Here is the search for an ionisation energy of 8.02 eV, within 0.10 eV, among 10 films that contain oxygen. Each candidate was calculated in turn with PBEsol+D3 in SIESTA. For each candidate, the mean nearest-neighbour distance is known from previous calculations:

| candidate | crystal structure | film | mean nearest-neighbour distance (Å) |
|---|---|---|---|
| LaAuO2(11-20) | R-3m | 3.9 Å | 2.0505 |
| In2Ge2O7(110) | C2/m | 10.6 Å | 1.8495 |
| La2O3(10-11) | P-3m1 | 11.8 Å | 2.2814 |
| K2Zn6O7(100) | P4_2/mnm | 10.8 Å | 2.0146 |
| Zn2CdO3(110) | Cmc2_1 | 10.1 Å | 1.9689 |
| GeO2(0001) | P3_121 | 9.4 Å | 1.7656 |
| ZnO(110) | zinc blende | 8.1 Å | 1.9211 |
| Si2N2O(010) | Cmc2_1 | 11.1 Å | 1.6625 |
| CdO(11-20) | wurtzite | 3.6 Å | 2.1112 |
| In2O3(0001) | R-3c | 7.2 Å | 2.0829 |

Earlier results for films that contain oxygen show that those with a larger mean nearest-neighbour distance mostly have a lower ionisation energy, so I used that to guide the choice.

Starting with In2Ge2O7(110), I got an ionisation energy of 7.34 eV. Too low, so I picked GeO2(0001), whose mean nearest-neighbour distance of 1.7656 Å is smaller. Its result was 8.00 eV. That matches the target of 8.02 eV, so the search among the crystals ended here after two runs.